Finding the strain along [111] under uniaxial stress at which MgAl2O4 (spinel) reaches a target mean nearest-neighbour distance

Using CP2K with LDA, we search for the strain along [111] under uniaxial stress that gives MgAl2O4 (spinel) a mean nearest-neighbour distance of 1.911 Å, accepting any result within 0.001 Å of this value. The setup permits computations at -1.2, 0, +1.2 and +2.4 %, and no further settings are included in the series.

The first run, at 0 %, gives 1.908 Å. As the current result is too low and stretching a crystal usually moves its atoms apart, the search continues on the side this indicates, with +2.4 %. That run gives 1.914 Å. A linear estimate based on the two latest runs puts the target near +1.2 %. Running at +1.2 %, the nearest available setting, we obtain 1.911 Å. The result therefore agrees with the target of 1.911 Å within the tolerance, and no further runs are needed.